Aim: find which of 12 crystals of space group P-62m has a density of 11.06 g/cm³, within 0.30 g/cm³. The density is calculated with MACE-MPA-0 in MACE, one candidate at a time. The table gives the known mean atomic mass of each candidate.

| candidate | mean atomic mass (u) |
|---|---|
| LiY3Te2S3 | 69.4 |
| K3Nb3B2O12 | 30.5 |
| Mn3Co3Sb2As | 73.3 |
| PdPtSi | 109.9 |
| Co9Rh2Ir | 77.4 |
| La10Si3Ge3 | 105.7 |
| Al2Pd | 53.5 |
| PdRuSi | 78.5 |
| InCu5 | 72.1 |
| TiNiGe | 59.7 |
| VGaP | 50.5 |
| InPd5 | 107.8 |

The choice uses a trend seen before in crystals of space group P-62m. Crystals of this kind with a higher mean atomic mass mostly have a higher density.

The first candidate, Al2Pd, gives 5.76 g/cm³.

This is too low. The next choice is La10Si3Ge3, whose mean atomic mass is higher, at 105.7 u. It gives 5.98 g/cm³.

The result is too low. Next is a crystal with a higher mean atomic mass: PdPtSi, with 109.9 u. It gives 12.38 g/cm³.

The last result is too high, so the search moves to a lower mean atomic mass. InPd5 (107.8 u) gives 11.04 g/cm³.

This crystal meets the target. The search is complete.